The aim is to find which of 14 crystals that contain antimony has a mean nearest-neighbour distance of 3.03 Å, to within 0.02 Å. The mean nearest-neighbour distance is calculated for one candidate at a time with PBE in GPAW. The mean atomic mass of each candidate is already known and is listed below.

```
candidate     structure  mean atomic mass (u)
TaNbSbAs           Imm2                   118
AlGa4Sb3As2        Imm2                    82
GeSb2Te2Se2        Imm2                   104
GaGeSnSb3Te8         Pm                   118
AlIn3SbAsP2        Ima2                    79
LiHgSnSb2         P-4m2                   114
AlGa3Sb4           P3m1                    90
InBSbAs            P3m1                    81
Na2BiSbSe4         Imma                    87
ReMo3Sb2S4           Pm                    85
AlGaIn4Sb6         P3m1                   107
AgSbSe2            P3m1                    97
In3SbAs2             Pm                   103
Ge2BiSb3Te8        C222                   124
```

In earlier results for crystals that contain antimony, those with a higher mean atomic mass have mostly had a larger mean nearest-neighbour distance. This trend, which holds for crystals that contain antimony, is used to guide the choice.

The search starts with GaGeSnSb3Te8, which gives 2.93 Å. The result falls short of the target, so a crystal with a higher mean atomic mass is needed. Ge2BiSb3Te8, with 124 u, gives 3.02 Å. This is the crystal that matches 3.03 Å, so the search finishes here.